**On the biaxial strain in the (0001) plane needed for a given mean nearest-neighbour distance in MgZn4O5 (R3m)**

Calculations with PET-OMAD-S in UPET 0.3.1 are used to find at which biaxial strain in the (0001) plane the mean nearest-neighbour distance of MgZn4O5 (R3m) comes to 1.9655 Å, within 0.0008 Å. Runs could be performed at -2.25, -1.5, -0.75 and 0 % and at no other settings.

A first calculation at 0 % gives 1.9705 Å.

Here the value was too high, and stretching a crystal usually moves its atoms apart. The next setting chosen on that basis was -0.75 %, giving 1.9650 Å.

That result is within the tolerance, and no further runs were needed.